Screening crystals that contain bromine for a target volume per atom

Among 12 crystals that contain bromine, one with a volume per atom of 34.229 Å³, within 0.700 Å³, is sought. Calculations with AM05 in SIESTA 5.4.2 are run one candidate at a time.

All candidates have a known mean atomic mass. The table gives these values.

\begin{tabular}{lrr}
\hline
candidate & structure & mean atomic mass (u) \\
\hline
SrBr2 & rutile & 82 \\
Mg4IBr7 & Cm & 65 \\
CsSnIBrCl & Pmmm & 99 \\
Ca4IBr7 & Cm & 71 \\
La2B4BrClO8 & P1 & 35 \\
CsTl3Pb4Br12 & Pm & 127 \\
PbBr2 & rutile & 122 \\
ScBr3 & ReO3 type & 71 \\
Sr4IBr7 & Cm & 86 \\
AgBr & zinc blende & 94 \\
RbZn2BBr2O3 & R32 & 48 \\
CuBr & wurtzite & 72 \\
\hline
\end{tabular}

Earlier results for crystals that contain bromine show a trend. Those with a higher mean atomic mass mostly have a larger volume per atom. We use this to guide the choice.

1. SrBr2 is the first candidate. It gives 39.475 Å³.
2. This is too high, so the next candidate has a lower mean atomic mass: Ca4IBr7, with 71 u. It gives 34.165 Å³.

This crystal meets the target. The search took two runs.